Finding the pressure that gives NbSi4Ge2C3 (P3m1) a chosen volume per atom

This part searches for a value of the pressure that brings the volume per atom of NbSi4Ge2C3 (P3m1) to 13.00 Å³. Results within 0.05 Å³ count as a match. The method is PBEsol, and the program is GPAW 26.7.0. The set of possible settings is 0, 3, 6, 9 and 12 GPa, and no others can be run.

The first run, at 0 GPa, gives 13.69 Å³. So far the result is too high. Since pressure lowers the volume per atom, the next setting should be 6 GPa. The run with 6 GPa gives 13.15 Å³. A straight line through the last two runs reaches the target at about 7.7 GPa. The nearest available setting is 9 GPa. It gives 12.91 Å³. No setting meets the target of 13.00 Å³. It falls between the results for 6 GPa and 9 GPa, which are neighbours. Both results miss the tolerance. The best choice is 9 GPa, which gives 12.91 Å³. Linear interpolation puts the target at about 7.9 GPa.